Among 10 crystals that contain silicon, we look for a minimum direct gap of 0.53 eV, allowing a tolerance of 0.09 eV. The minimum direct gap is computed with HLE17 in VASP 6.6.1, one candidate at a time. The calculations start from structures that had been relaxed with r2SCAN. The table below lists the known mean atomic mass of every candidate.

\begin{tabular}{lrr}
\hline
candidate & structure & mean atomic mass (u) \\
\hline
Si4SnC5 & P3m1 & 29 \\
SiSn & P-6m2 & 73 \\
Si11Sn & P3m1 & 36 \\
SiSe2 & C222\_1 & 62 \\
Si11Ge & P3m1 & 32 \\
CdAg2SiSe4 & I-42m & 84 \\
Zr2SiGeO8 & I-4m2 & 34 \\
ZnSiP2 & P-4m2 & 39 \\
SiGe & P-3m1 & 50 \\
Ti2SiGeO8 & I-4m2 & 27 \\
\hline
\end{tabular}

The choice of the next candidate follows a tendency seen in earlier results for crystals that contain silicon, where a higher mean atomic mass mostly goes with a smaller minimum direct gap. The first candidate is Si11Ge, with a minimum direct gap of 1.54 eV. Since the result is too high, the next candidate should have a higher mean atomic mass. We choose SiGe, with 50 u, and obtain 0.46 eV. This crystal matches the target of 0.53 eV within the tolerance and is the one that was looked for.